This part of the data set looks for a crystal among 12 crystals of three elements whose volume per atom is 11.79 Å³, to within 0.40 Å³. Candidates are calculated one after the other with MACE-MPA-0 in MACE. The table below gives the mean atomic mass of each candidate, which was already known before the search began.

```
candidate  structure  mean atomic mass (u)
TiMn2B6         R-3m                    25
K3LiO2         Pn-3m                    26
BaAuBi      P6_3/mmc                   181
Fe2Co3Pt        Cmmm                    81
YCo4Ni         P-6m2                    64
SiP2O7        P6_3/m                    20
Ga2AsP         P-4m2                    61
Cr3CuC         Pm-3m                    46
TbGaAs         P-6m2                   101
TiTaW2          P4mm                   149
Si5SnC6           Cm                    28
Zn6CuO7          R3m                    41
```

Since earlier results for crystals of three elements show that those with a higher mean atomic mass mostly also have a larger volume per atom, the mean atomic mass served as a guide in choosing the next candidate.

The first candidate is Fe2Co3Pt, which gives 12.40 Å³.

The result is too high. A crystal with a lower mean atomic mass is chosen next, namely YCo4Ni, with 64 u, and the calculation gives 13.81 Å³.

With YCo4Ni, the result moved the wrong way despite the rule of thumb, so other factors besides the mean atomic mass play a part. The search is continued. To bring the value down, the search turns to Zn6CuO7, which has a lower mean atomic mass of 41 u. Its result is 12.35 Å³.

According to a linear estimate based on the last two results, a mean atomic mass of about 32 u should meet the target. Of the remaining candidates, Si5SnC6 lies closest at 28 u, and the calculation returns 11.47 Å³.

This crystal is therefore the one the search was looking for, found after four runs.